Tuning the density of Bi2Te2S (R-3m) through the share of Te replaced by Se

For Bi2Te2S (R-3m), we search for the share of Te replaced by Se that gives a density of 7.334 g/cm³, within 0.009 g/cm³, using PET-MAD-S 1.6+D3(BJ) as implemented in UPET. We compute this quantity only at 0, 25, 50, 75 and 100 %.

The first run, at 100 %, gives 7.293 g/cm³. Because the first run sits at an extreme setting and its value falls short of the target, every remaining candidate lies on one side. The next run uses 75 % and yields 7.337 g/cm³. With this value inside the tolerance around the target of 7.334 g/cm³, the search concludes. Between the runs, an interpolation gives exactly 7.334 g/cm³ at roughly 76.7 %.